At which strain along [0001] under uniaxial stress does the volume per atom of Ru3Mo2 (P3m1) come to 14.26 Å³, within 0.01 Å³? Calculations with PBEsol in VASP answer this. The available settings are limited to -0.75, 0, +0.75 and +1.5 %, and no runs are possible between or beyond them.

Starting at 0 %, the calculation gives 14.15 Å³.

With the result too low, the choice of the next setting follows from the fact that stretching a crystal usually gives it more volume. Running +1.5 % gives 14.26 Å³.

The value falls within the tolerance of the target, which completes the search in two runs.